# Searching crystals that contain zirconium for a given formation energy

Here is the search for a formation energy of −3.1923 eV/atom, within 0.1000 eV/atom, among 13 crystals that contain zirconium. Each candidate was calculated in turn with SevenNet-0 in SevenNet. For each candidate, the mean nearest-neighbour distance is known from previous calculations:

```
candidate           mean nearest-neighbour distance (Å)
BaSrZrTiO6 (Pmmm)                                2.1893
ZrHfRe2Si2 (P-62m)                               2.5873
SrZrNi2Sb2 (R3m)                                 2.6653
Zr3HfSe8 (I-42m)                                 2.7505
Mg2ZrHfO6 (I4/m)                                 2.1160
Sr2ZrRuO6 (P4/mbm)                               2.1588
ZrAl3 (I4/mmm)                                   2.8374
ZrVCoSi2 (I-4m2)                                 2.4638
ZrHfTi2O8 (Pmmm)                                 2.0156
ZrSi3O8 (C2/m)                                   1.8227
ZrHfN2 (C2/m)                                    2.2740
ZrHf3C4 (Pm-3m)                                  2.3343
BaSrZrHfO6 (Pmmm)                                2.2628
```

For crystals that contain zirconium, previous results suggest that the mean nearest-neighbour distance and the formation energy mostly rise together. Candidates with a larger mean nearest-neighbour distance should therefore have a higher formation energy, and I chose on that basis. The first candidate was ZrHfRe2Si2, and its formation energy came out as −0.7716 eV/atom. Since the result was too high, I moved to a crystal with a smaller mean nearest-neighbour distance, ZrHfTi2O8 (2.0156 Å), and got −3.2070 eV/atom. That puts it within the tolerance, so I stopped the search with this crystal.